Search for the biaxial strain in the (10-10) plane that gives Ru (hcp) a target volume per atom

At which biaxial strain in the (10-10) plane does Ru (hcp) have a volume per atom of 13.41 Å³? A deviation of up to 0.03 Å³ is accepted. The search uses r2SCAN calculations run in GPAW 26.7.0. The set of accessible settings is limited to -1.5, -0.75, 0, +0.75 and +1.5 %.

The first run is made at -1.5 %. It gives 13.27 Å³. The last result was too low. It follows from physics that stretching a crystal usually gives it more volume. The search accordingly proceeds to -0.75 %. The run gives 13.41 Å³. The target of 13.41 Å³ is met within the tolerance. The search stops here.